Out of 12 crystals of space group I4/mmm that contain phosphorus, which one has a volume per atom of 16.01 Å³, within 0.40 Å³? We calculate volume per atom one candidate at a time with SevenNet-0 in SevenNet.

What we do know up front is the mean atomic mass of every candidate:

```json
[
  {"candidate": "BaMnAsP", "mean atomic mass (u)": 75},
  {"candidate": "SrRh2P2", "mean atomic mass (u)": 71},
  {"candidate": "BaRh2P2", "mean atomic mass (u)": 81},
  {"candidate": "In3Sb2P", "mean atomic mass (u)": 103},
  {"candidate": "BaMnSbP", "mean atomic mass (u)": 86},
  {"candidate": "BaRu2P2", "mean atomic mass (u)": 80},
  {"candidate": "LaPd2P2", "mean atomic mass (u)": 83},
  {"candidate": "GdPd2P2", "mean atomic mass (u)": 86},
  {"candidate": "BaMnBiP", "mean atomic mass (u)": 108},
  {"candidate": "Mg2ScPO2", "mean atomic mass (u)": 26},
  {"candidate": "LaFe2P2", "mean atomic mass (u)": 63},
  {"candidate": "LaRu2P2", "mean atomic mass (u)": 81}
]
```

So to pick the next candidate, we lean on what earlier results show for crystals of space group I4/mmm that contain phosphorus: those with a higher mean atomic mass mostly have a larger volume per atom. Our first calculation is for BaRu2P2, and it gives 20.35 Å³. Too high. Next is LaFe2P2, whose mean atomic mass is lower at 63 u, and it gives 15.89 Å³. This crystal fits, and the search ends after two runs.